The task is to find the share of As replaced by P that brings the lattice parameter c of Al4Ga2Sb3As3 (Pm) to 10.07 Å, within 0.01 Å, using PBEsol in the unnamed plane-wave code. Here the choice is fixed in advance: a run is possible at 0, 33.3, 66.7 and 100 % and at no other setting.

At 66.7 %, the first calculation comes out at 10.13 Å. That's too high, and from one run we can't tell which way to move, so the next run is at 0 %. It gives 10.25 Å. The last step moved away from the target, so now we try 100 %, on the opposite side. It gives 10.08 Å. And that does it. At 100 % the value is 10.08 Å, close enough to 10.07 Å, and it took three runs.

All the runs just described are collected below, in the order they were carried out.

```
share replaced (%)  c (Å)
66.7                10.13
0                   10.25
100                 10.08
```